# Target effective hole mass for LiSiNO (Pca2_1): search over strain along [010] under uniaxial stress

At which strain along [010] under uniaxial stress does the effective hole mass of LiSiNO (Pca2_1) come to 2.071 mₑ, within 0.005 mₑ? Calculations with vdW-DF-C09 in SIESTA are used to answer this. Calculations are available only at the following settings: -3.6, -2.4, -1.2 and 0 %.

The first run, at −3.6 %, gives 2.101 mₑ. The first run used the extreme setting at one end of the available range, and its value was already too high. Only settings on one side of it could therefore bring the value down, and the next run used −2.4 %, which gave 2.071 mₑ. This is within the tolerance, and the search was stopped after two runs.